Here we search for the biaxial strain in the (100) plane that brings the volume per atom of Ga4Ru3 (C2/m) to 16.21 Å³, to within 0.01 Å³. Each trial is a calculation with PET-MAD-S 1.6 in UPET 0.3.1. Only -1, -0.5, 0, +0.5 and +1 % are available as settings for the runs, and any answer must be chosen from among them.

The first run is made at 0 % and gives a value of 16.27 Å³.

Because the current value is too high, we need to push it the other way. Here a basic physical fact helps: stretching a crystal usually gives it more volume. Following it, we choose -1 % and obtain 16.15 Å³.

The last two runs define a straight line that crosses the target at around -0.50 %. At -0.5 %, the closest setting to that, the result is 16.20 Å³.

This is close enough to 16.21 Å³ to count as a match, so no further runs are needed. In total we made three runs.